Task: find the biaxial strain in the (100) plane at which AlAgS2 (I-42d) has a band gap of 2.04 eV, within 0.01 eV. The runs use PBEsol+D3 in SIESTA. Runs are possible only at -2, -1, 0, +1 and +2 %.

The first run is at 0 %. It gives 2.09 eV.

Too high. One point cannot show the direction. We try +2 % and get 2.04 eV. This meets the target 2.04 eV. No further runs are needed.